The task is to find which of 10 crystals that contain cobalt has a maximum zone-centre phonon frequency without LO shift of 192 cm⁻¹, within 20 cm⁻¹. For this, the maximum zone-centre phonon frequency without LO shift of one candidate after another is calculated with rev-vdW-DF2, using VASP 6.6.1. The table below gives the volume per atom for each candidate, as obtained in earlier calculations.

\begin{tabular}{lrr}
\hline
candidate & structure & volume per atom (Å³) \\
\hline
CoCl2 & CdI2 type & 19.858 \\
CoCl2 & R-3m & 19.937 \\
CoH2O2 & P-3m1 & 7.717 \\
CoBr2 & CdI2 type & 23.710 \\
AlCo3C & Pm-3m & 10.154 \\
CoO2 & CdI2 type & 9.505 \\
FeCoTe2 & P-4m2 & 21.328 \\
CoNi & P4/mmm & 10.599 \\
CoN2 & CdI2 type & 8.449 \\
CrCoS2Br2 & P2\_1/m & 20.766 \\
\hline
\end{tabular}

The choice of candidates can be guided by earlier results for crystals that contain cobalt. In those, the maximum zone-centre phonon frequency without LO shift was mostly lower when the volume per atom was larger.

First, CoCl2 (R-3m) is calculated, and a value of 256 cm⁻¹ is found.

The value is too high. The next candidate is therefore CrCoS2Br2, whose volume per atom of 20.766 Å³ is larger, and 381 cm⁻¹ is found for it.

For CrCoS2Br2, the result moved away from the target rather than towards it. It can be seen that volume per atom is not the only thing that matters. The search is therefore carried on. A larger volume per atom should bring the value down, so FeCoTe2 is chosen, with 21.328 Å³. Its result is 290 cm⁻¹.

This result is too high, so a crystal with a larger volume per atom is chosen next: CoBr2, whose volume per atom is 23.710 Å³. It gives 187 cm⁻¹.

This crystal is therefore the one that was looked for, and the search is complete.